The aim is to find, among 12 crystals of three elements, one whose minimum direct gap is 1.1 eV within 0.1 eV. Candidates are done one at a time, with r2SCANh in VASP 6.6.1. The geometries come from an earlier relaxation with PBE.

Known beforehand is the mean atomic mass of every candidate:

```
candidate	structure	mean atomic mass (u)
Hf3TiO8	C222	59
GeSnO3	Amm2	48
LiGaO2	P6_3/mmc	27
TiSiO4	P6_3mc	23
AlInO3	P6_3/mmc	38
SnSiO4	P-42_1m	35
AlIn3Sb4	P-43m	107
ZrSiO4	P-42_1m	31
GeSe4C	Cc	67
ZrTiO4	P2_1	34
W2MoSi6	C222	70
Al2AsP	P3m1	40
```

Earlier results on crystals of three elements give a trend. Where the mean atomic mass is higher, the minimum direct gap is mostly smaller. The choice of candidate follows it.

The first candidate is ZrSiO4. Its minimum direct gap comes out at 4.1 eV. This is above the target. A candidate with a higher mean atomic mass is needed, and W2MoSi6 (70 u) is chosen. It gives 1.1 eV. This crystal is the one sought. No further candidates need checking.